### Worked example: finding the biaxial strain in the (001) plane at which Ge5Sn3 (Pm) reaches a chosen mean nearest-neighbour distance

We want the biaxial strain in the (001) plane that brings the mean nearest-neighbour distance of Ge5Sn3 (Pm) to 2.5630 Å, with a tolerance of 0.0008 Å. To find it, we run calculations with PBEsol in GPAW at several settings. The available settings are limited to -0.5, 0, +0.5 and +1 %.

At 0 %, the first calculation gives 2.5576 Å. The current value is too low, and stretching a crystal usually moves its atoms apart. Both together point to +1 % as the next setting. Running it gives 2.5681 Å. Using a linear estimate through the last two points gives about +0.51 %. The nearest setting is +0.5 %, and there the value is 2.5628 Å. We are within the tolerance now, and the search stops.